**Selecting one of the crystals of space group Pm by its effective hole mass**

Which of 8 crystals of space group Pm has an effective hole mass of 0.76 mₑ, within 0.02 mₑ? To answer this, I calculated the effective hole mass of one candidate after another with r2SCAN+D3(BJ) in GPAW 26.7.0.

Each candidate's minimum direct gap was already available from earlier calculations. I list them here.

\begin{tabular}{lr}
\hline
candidate & minimum direct gap (eV) \\
\hline
WMoTeS3 & 1.7 \\
Ga8Te3Se3S2 & 1.1 \\
W4Se3S5 & 1.5 \\
GeSnSe2S2 & 0.7 \\
In8Se7S & 0.9 \\
Mo2SeS3 & 1.6 \\
Al8Se7S & 1.5 \\
Ga8Se7S & 1.5 \\
\hline
\end{tabular}

To choose among the candidates, I relied on earlier results for crystals of space group Pm: in these, the effective hole mass is mostly larger where the minimum direct gap is larger.

The effective hole mass of Ga8Se7S, the first candidate, is 0.34 mₑ. The value is below the target. Moving to a larger minimum direct gap, I calculated WMoTeS3, whose minimum direct gap is 1.7 eV, and found 0.90 mₑ. A linear estimate from the last two points gives a minimum direct gap of about 1.6 eV, so I chose Mo2SeS3, whose minimum direct gap of 1.6 eV is the nearest among the remaining candidates. This gives 0.77 mₑ. The search therefore ends here, with this crystal as the one sought.